Among 14 crystals that contain silver, we look for a basal-plane product of resistivity and mean free path of 7.6 ×10⁻¹⁶ Ω m² within 0.4 ×10⁻¹⁶ Ω m², computing each candidate with r2SCAN in the unnamed plane-wave code. The following table gives the volume per atom of the candidates, as obtained in earlier calculations.

| candidate | structure | volume per atom (Å³) |
|---|---|---|
| Zn2CuAg | P4/mmm | 14.0 |
| SrCuAgGe2 | I-4m2 | 20.0 |
| Cu2AgIr | P3m1 | 13.8 |
| TiGa2Ag | I-4m2 | 16.3 |
| AlCu2Ag | P-6m2 | 16.0 |
| ZrAg | P4/nmm | 20.0 |
| In2CuAg | P3m1 | 19.8 |
| InAg5 | R32 | 17.9 |
| Ag3Pt | I4/mmm | 16.6 |
| AgAuSn2 | P-3m1 | 23.2 |
| Al5Ag | P4/mmm | 16.1 |
| InAg2Ge | P4/mmm | 19.2 |
| TiAl2Ag | P3m1 | 16.4 |
| Ti2Ag | I4/mmm | 17.1 |

Earlier results for crystals that contain silver show that those with a larger volume per atom mostly have a larger basal-plane product of resistivity and mean free path. This guides the choice of the next candidate. We begin with TiAl2Ag and find 10.5 ×10⁻¹⁶ Ω m². To lower the result, we pick Cu2AgIr, whose volume per atom is smaller at 13.8 Å³. The calculation gives 6.7 ×10⁻¹⁶ Ω m². From a linear estimate through the last two points, the target lies at a volume per atom of about 14.4 Å³. Zn2CuAg, at 14.0 Å³, comes closest and returns 7.8 ×10⁻¹⁶ Ω m². This crystal matches the target of 7.6 ×10⁻¹⁶ Ω m², and the search stops after three runs.